Runs with PBE in SIESTA are used to find a crystal with a formation energy of -1.03 eV/atom, within 0.04 eV/atom. There are 12 crystals that contain gallium to choose from, and they are calculated one at a time. Previous calculations provide the volume per atom of all candidates. The table below lists them.

| candidate | structure | volume per atom (Å³) |
|---|---|---|
| Al4Ga2InAs6P | Cm | 24.2 |
| AlGa2P3 | Cmc2_1 | 21.2 |
| GaIn2Sb3 | Cc | 34.7 |
| CsGaF4 | I-4m2 | 21.4 |
| AlGaInP3 | Cm | 22.8 |
| AlGaAsP3 | P3m1 | 22.8 |
| GaAlAs2 | P-4m2 | 24.0 |
| GaCuO2 | P3m1 | 12.7 |
| Ga2Pt3Sb2 | C2/m | 20.7 |
| Al2GaAsP2 | Imm2 | 22.1 |
| AlGa2Sb2As | Imm2 | 28.3 |
| AlGaIn2SeS5 | P1 | 21.5 |

Within crystals that contain gallium, the formation energy is mostly higher where the volume per atom is larger. This rule from earlier results directs the search. The search starts with Al4Ga2InAs6P. The result is -0.43 eV/atom. Too high a value calls for a smaller volume per atom. The next candidate is Ga2Pt3Sb2, at 20.7 Å³. The result is -0.43 eV/atom. This is above the target. The next crystal is GaCuO2, whose volume per atom of 12.7 Å³ is smaller. It gives -1.03 eV/atom. This is within the tolerance. This crystal is the one sought.